## Adjusting the mean nearest-neighbour distance of CoSi (P2_13) by biaxial strain in the (001) plane

Using PET-MAD-S 1.6 in UPET 0.3.1, we look for the biaxial strain in the (001) plane at which CoSi (P2_13) reaches a mean nearest-neighbour distance of 2.2652 Å, allowing a deviation of 0.0010 Å. We cannot choose the setting freely, because runs are possible only at -3, -2, -1 and 0 %.

A first calculation at 0 % yields 2.2798 Å. As stretching a crystal usually moves its atoms apart, and the present value is too high, the search moves towards -1 %. With this setting we obtain 2.2731 Å. The linear estimate from the last two runs is about -2.2 %. The nearest available setting is -2 %, and there the value is 2.2655 Å. The result therefore meets the target of 2.2652 Å within the tolerance, and we end the search.